Finding the strain along [0001] under uniaxial stress that gives WSi2 (P6_222) a chosen density

This section looks for the strain along [0001] under uniaxial stress that gives WSi2 (P6_222) a density of 9.986 g/cm³, allowing a tolerance of 0.007 g/cm³. The calculations were carried out with PBEsol in GPAW. The calculations were limited to the settings -1, 0, +1 and +2 %. Any answer therefore refers to one of these values rather than to a point in between.

The first run, at +2 %, gives 9.855 g/cm³. It is known that stretching a crystal usually lowers its density. As the result up to this point was too low, this pointed towards +1 %, which gave 9.901 g/cm³. A straight line through the last two runs reaches the target at about -0.8 %. The nearest available setting is -1 %, which gives 9.989 g/cm³. This lies close enough to the target of 9.986 g/cm³, and the search was therefore stopped after three runs.